Using LDA in FLEUR MaX-R8.1, we calculate the band gap of one candidate at a time, looking among 10 crystals of space group P3m1 that contain sulfur for one that gives 1.251 eV within 0.060 eV. The geometry of each crystal comes from an earlier relaxation with r2SCAN, a separate method. The table below gives the mean atomic mass of each candidate, which we know beforehand.

```
candidate,mean atomic mass (u)
Zn2SeS,60.4
AlAgS2,49.7
Zn2CdHgSe2S2,83.2
Zn2CdSeS2,64.4
Hg4Se3S,133.9
Mg3CdTeS3,51.1
Hg2TeS,140.2
MgZn2SeS2,49.7
Cd5HgTe3S3,103.5
Pb3TeSeS,143.4
```

For crystals of space group P3m1 that contain sulfur, earlier results suggest that a higher mean atomic mass usually goes with a smaller band gap. This helps us decide which candidate to try.

1. We start with Zn2CdSeS2. The calculation gives 0.959 eV.
2. Too low. The next candidate should have a lower mean atomic mass, so we take AlAgS2, at 49.7 u, and get 1.574 eV.
3. If the mean atomic mass and the result were linked by a straight line, the target would sit at about 57.4 u. We choose Zn2SeS, whose mean atomic mass of 60.4 u is closest, and get 1.289 eV.

This is within the tolerance of the target, so this crystal is the one we were looking for.